At what biaxial strain in the (0001) plane is the minimum direct gap of Al2GaInO6 (R3) 3.427 eV, to within 0.020 eV? We find out with PBEsol calculations in Quantum ESPRESSO. Runs are possible only at -1.5, -0.75, 0, +0.75 and +1.5 %.

A run at 0 % opens the search with 3.356 eV. That is too low. One run does not show which way to go, so a second run follows at −0.75 %. It gives 3.422 eV. The value falls within the tolerance. No further run is needed.